At which biaxial strain in the (110) plane does the maximum zone-centre phonon frequency without LO shift of AlAgTe2 (I-42d) come to 313.5 cm⁻¹, within 0.6 cm⁻¹? The question is addressed by calculations with r2SCAN, carried out in the unnamed plane-wave code. Calculations are available only at -1.6, -0.8, 0, +0.8 and +1.6 %, so the question can be answered only for these settings.

A first calculation is made at +0.8 % and gives 311.0 cm⁻¹.

Because the value falls short of the target and one run gives no direction, the next calculation is made at 0 %, with the result 313.2 cm⁻¹.

The result is close enough to the target value of 313.5 cm⁻¹, so the search ends after two runs.